**A target band gap among crystals that contain bismuth**

Which of 10 crystals that contain bismuth reaches a band gap of 1.99 eV, within 0.09 eV? HSE06@PBE calculations in GPAW test one candidate at a time. Relaxation of the structures was done earlier with PBEsol, not with the method used here. The table gives the known mean atomic mass for every candidate.

```
candidate     structure  mean atomic mass (u)
Sn2Pb4Bi2O13       Imm2                  80.6
AlBiO4              I-4                  50.0
Al4GaBi3O12          R3                  49.8
AgBiS2             R-3m                  95.2
Zn3Bi2S2Cl8        C2/m                  64.1
CdBiS2Cl           Pnma                  84.2
Sn2Bi2O7          Fd-3m                  69.8
BiSbS3             Pnma                  85.4
LuBi2ClO4        P4/mmm                  86.5
LiSn2BiO6            R3                  54.9
```

Among crystals that contain bismuth, those whose mean atomic mass is higher have mostly shown a smaller band gap in earlier results. The search uses this as a guide.

1. First up is Al4GaBi3O12, at 3.82 eV.
2. To come down, the next choice is Sn2Pb4Bi2O13, whose mean atomic mass of 80.6 u is higher. It gives 1.98 eV.

This is the crystal that was wanted, and the search ends.